The aim of this search is to find which of 12 crystals that contain tellurium has a bulk modulus of 40.2 GPa, within 0.6 GPa. The bulk modulus is calculated with SevenNet-0 in SevenNet 0.13.0 for one candidate at a time. The following table collects the volume per atom of every candidate, taken from earlier calculations.

```json
[
  {"candidate": "Zn4Te3Se (P-43m)", "volume per atom (Å³)": 28.09},
  {"candidate": "Zn2AlCuTe4 (Ama2)", "volume per atom (Å³)": 28.78},
  {"candidate": "MgZnTe2 (P4/mmm)", "volume per atom (Å³)": 25.49},
  {"candidate": "Zn2Hg2Te3Se (Pmm2)", "volume per atom (Å³)": 31.51},
  {"candidate": "Mg2Cd2TeSe3 (P3m1)", "volume per atom (Å³)": 30.15},
  {"candidate": "Ga2CuAgTe3Se (P1)", "volume per atom (Å³)": 28.42},
  {"candidate": "Mg4TeSeS2 (R3m)", "volume per atom (Å³)": 26.69},
  {"candidate": "AlAuTe2 (R3m)", "volume per atom (Å³)": 31.28},
  {"candidate": "Zr2Sn2Te3SeS4 (Cm)", "volume per atom (Å³)": 28.27},
  {"candidate": "Zn2TeSe (Pmn2_1)", "volume per atom (Å³)": 26.53},
  {"candidate": "Cd3PbTe4 (R3m)", "volume per atom (Å³)": 38.81},
  {"candidate": "YbPbTe2 (R-3m)", "volume per atom (Å³)": 33.82}
]
```

Among crystals that contain tellurium, earlier results show that those with a larger volume per atom mostly have a lower bulk modulus. This trend guided the choice of candidates.

The search begins with Mg2Cd2TeSe3, for which the calculation gives 41.7 GPa. The value exceeds the target, and the search therefore moves to a larger volume per atom. For AlAuTe2, with a volume per atom of 31.28 Å³, the result is 44.7 GPa. With AlAuTe2, the result moved in the direction opposite to the one suggested by the volume per atom. The rule of thumb is thus only approximate, and the search proceeds. With the result too high, YbPbTe2 is chosen next for its larger volume per atom of 33.82 Å³. It gives 32.5 GPa. The last two results define a straight line that reaches the target at a volume per atom of about 32.22 Å³. Of the candidates not yet calculated, Zn2Hg2Te3Se (31.51 Å³) is closest, and its result is 40.6 GPa. The result agrees with the target of 40.2 GPa within the tolerance, and the search among the crystals ends here.